I looked for a crystal among 11 crystals of space group I-42m that contain sulfur whose static permittivity is 10.13, allowing 0.10 either way, using r2SCAN in the unnamed code on one candidate at a time. Below is the minimum direct gap of each candidate, taken from earlier calculations.

| candidate | minimum direct gap (eV) |
|---|---|
| Be2InCuS4 | 2.060 |
| Mg2InAgS4 | 2.220 |
| BeCd3S4 | 2.147 |
| HfZnCu2S4 | 1.472 |
| Zn2GaCuS4 | 1.748 |
| KMg2GaS4 | 3.373 |
| Be2AlCuS4 | 2.740 |
| KNa2SbS4 | 2.499 |
| MgCd3S4 | 2.120 |
| LiMg2GaS4 | 3.857 |
| Be2GaCuS4 | 2.800 |

Among crystals of space group I-42m that contain sulfur, a larger minimum direct gap has mostly gone with a lower static permittivity in earlier results, so I let that guide which candidate to try.

Starting with LiMg2GaS4, I obtain a static permittivity of 6.75.

The result is too low. Next is Zn2GaCuS4, whose minimum direct gap is smaller at 1.748 eV, and it gives 9.02.

Too low, so I move to a smaller minimum direct gap and pick HfZnCu2S4 (1.472 eV). The result is 10.06.

So this is the one, found after three runs.